Exercise: search 9 point defects in crystals that contain selenium for a substitution energy of 0.967 eV. The tolerance is 0.100 eV. We calculate one candidate at a time with rVV10 in the unnamed code.

The table lists the distance to the site's neighbours of each candidate. These values come from earlier calculations.

| candidate | crystal structure | defect | mean distance to neighbours (Å) |
|---|---|---|---|
| Ge8Se7S | Pm | Br-doped, cell of 32 atoms | 2.941 |
| SnSe2 | CdI2 type | Lu-doped, cell of 27 atoms | 2.828 |
| TiMoSe2S2 | P3m1 | P-doped, cell of 24 atoms | 2.420 |
| ZrSn3Se8 | P2/m | In-doped, cell of 36 atoms | 2.815 |
| WSe2 | P6_3/mmc | C-doped, cell of 24 atoms | 2.044 |
| Ga8Se5S3 | P3m1 | Ge-doped, cell of 48 atoms | 2.535 |
| HfSe2 | CdI2 type | Mo-doped, cell of 27 atoms | 2.655 |
| AlSe | P6_3mc | Br-doped, cell of 48 atoms | 2.697 |
| Ga3InTeSe3 | P3m1 | Sb-doped, cell of 32 atoms | 2.652 |

For point defects in crystals that contain selenium, earlier results link the distance to the site's neighbours to the substitution energy. A larger distance to the site's neighbours mostly comes with a lower substitution energy. The search follows this trend. We start with Sb-doped Ga3InTeSe3. The calculation gives 1.330 eV. We are above the target. We therefore move to a larger distance to the site's neighbours. The candidate Br-doped AlSe has 2.697 Å and gives 0.941 eV. This lies within the tolerance. The search therefore stops at this crystal.